Calculations with MACE-MPA-0 in MACE are used to find the biaxial strain in the (110) plane at which the in-plane stress of Ba2TiSnO6 (P4/mmm) equals −6.355 GPa to within 0.600 GPa. The search is confined to -2, -1, +1 and +2 %, since runs are possible at these settings only.

The initial calculation is made at +1 % and returns 2.623 GPa.

The result so far is too high, and more stretching needs more tensile stress. On that basis the search continues with −2 %, which returns −6.277 GPa.

This is within tolerance of the target, and the search ends.